We look for the share of Pb replaced by Hg that brings the density of SnPb3 (C2/m) to 11.010 g/cm³, within 0.090 g/cm³, calculating each setting with PBEsol in VASP 6.6.1. We can only run the calculations at 0, 33.3, 66.7 and 100 %.

Run one is at 66.7 %. It gives 11.582 g/cm³. Since the value is too high and one run cannot tell the direction, we also run at 33.3 %. The result is 11.065 g/cm³. This meets the target of 11.010 g/cm³ within the tolerance. The search is complete.